Using PBEsol in VASP, we seek the biaxial strain in the (0001) plane for which the density of TiFe2BiO6 (R3) comes to 6.701 g/cm³, allowing a tolerance of 0.010 g/cm³. Only the settings 0, +1.5, +3 and +4.5 % were available for the calculations, and any answer must be drawn from them.

The first run, at +4.5 %, gives 6.639 g/cm³. The value so far was too low. Because stretching a crystal usually lowers its density, the next run used +1.5 %, which gave 6.770 g/cm³.

A straight line through the last two runs reaches the target at about +3.1 %. The nearest available setting is +3 %, which gives 6.704 g/cm³. This meets the target of 6.701 g/cm³ within the tolerance, and the search stops.